Search over biaxial strain in the (001) plane for a chosen strain normal to the plane of PtMo3 (Pm-3n)

This entry records a search over biaxial strain in the (001) plane for PtMo3 (Pm-3n). The target is a strain normal to the plane of 1.3 %, within 0.1 %, and each run is an MS1 calculation in VASP 6.6.1. The available runs cover -2, -1, +1 and +2 % and nothing in between.

The first run, at -1 %, gives 0.7 %. With the value too low, I used what is known from physics: a crystal that is stretched in a plane usually gets thinner across it. That pointed me to -2 %, and the run gave 1.3 %. That is within the tolerance, so I ended the search here after two runs.